We determine the strain along [100] under uniaxial stress at which the mean nearest-neighbour distance of In3SbAsP (Cm) reaches 2.648 Å, within 0.001 Å, using SevenNet-0 calculations in SevenNet. Calculations are available only at -1.5, 0, +1.5 and +3 %.

A first run at +1.5 % returns 2.658 Å. It is known that stretching a crystal usually moves its atoms apart. As the result was too high, the search moved to 0 % and obtained 2.652 Å. A straight line through the last two runs reaches the target at about -1.0 %. The nearest available setting, -1.5 %, gives 2.648 Å. This value falls within the tolerance, and no further runs are needed.